Target for NbWS4 (single layer): a mean nearest-neighbour distance of 2.4135 Å, within 0.0010 Å. I vary the biaxial strain in its plane and calculate each setting with PBEsol in VASP. The settings available to me are 0, +1, +2 and +4 %, and no others.

First run at +4 %: 2.4349 Å. The last result is too high, and stretching a crystal usually moves its atoms apart. I therefore chose +1 % as the next setting. Result: 2.4164 Å. That moved the right way but not far enough, so I go further, to 0 %. It gives 2.4108 Å. Between 0 % and +1 % there is no further setting to try. Their results bracket 2.4135 Å, but neither falls within the tolerance. I note 0 % as the closest, with 2.4108 Å, and a linear estimate of about +0.5 % for where 2.4135 Å would be reached.